**Picking one of the crystals that contain tungsten by its formation energy**

The goal is to find which of 9 crystals that contain tungsten has a formation energy of -0.149 eV/atom, within 0.030 eV/atom. The formation energy is calculated with rev-vdW-DF2 in VASP, one candidate at a time.

We begin with known values. The following table gives the mean nearest-neighbour distance of each candidate from earlier calculations.

| candidate | structure | mean nearest-neighbour distance (Å) |
|---|---|---|
| TaW2MoTe8 | Pmm2 | 2.74 |
| PtWSe4 | P-3m1 | 2.54 |
| NbW3SeS7 | P3m1 | 2.44 |
| WMoTe4 | Cc | 2.73 |
| NbW3Se2S6 | Pm | 2.45 |
| WMoTeSe3 | P-3m1 | 2.58 |
| PtWTe4 | P2/m | 2.72 |
| V2WMoTe8 | P3m1 | 2.72 |
| NiPdW2O8 | Immm | 1.95 |

Among crystals that contain tungsten, a larger mean nearest-neighbour distance mostly goes with a higher formation energy. This is known from earlier results. It helps us choose the next candidate. I started with V2WMoTe8. The calculation gives -0.225 eV/atom. The value lies below the target. A crystal with a larger mean nearest-neighbour distance is therefore next. This is TaW2MoTe8, at 2.74 Å. The result is -0.163 eV/atom. The target of -0.149 eV/atom is met within the tolerance. The search over crystals took two runs.